Search over shear strain ε_xy for a prescribed energy above the undeformed crystal of Cs2AgBiBr6 (Fm-3m)

The shear strain ε_xy is varied until the energy above the undeformed crystal of Cs2AgBiBr6 (Fm-3m) equals 0.8 meV/atom to within 0.1 meV/atom. Each run is a calculation with PBEsol in the unnamed code. Runs can be carried out at +0.4, +0.8, +1.2, +1.6 and +2 % only.

The first run, at +2 %, gives 1.3 meV/atom.

With the value too high, the relation that the energy rises as the crystal is deformed further determines the side on which to continue. The run at +1.6 % returns 0.8 meV/atom. The deviation from 0.8 meV/atom is within the tolerance. The search is therefore complete after two runs.